Finding a set band gap among crystals of space group P3m1

Which of 9 crystals of space group P3m1 has a band gap of 1.07 eV, within 0.08 eV? Runs with PBE in PySCF test one candidate at a time. The table gives the known mean atomic mass of each candidate.

```
candidate,mean atomic mass (u)
LuScO3,54
SnPbBi2,186
ZnCdSe2,84
AlGa2As2N,55
GaIn3N4,59
EuSiN2,52
Al2GaInN4,37
Al3InB2N6,25
ScInO3,42
```

For crystals of space group P3m1, earlier results link mean atomic mass and band gap. A higher mean atomic mass mostly comes with a smaller band gap. The choice below follows this.

GaIn3N4 is calculated first. The band gap is 0.00 eV. This is too low. The next choice is Al3InB2N6, whose mean atomic mass is lower, at 25 u. It gives 1.04 eV. This crystal meets the target. The search is complete.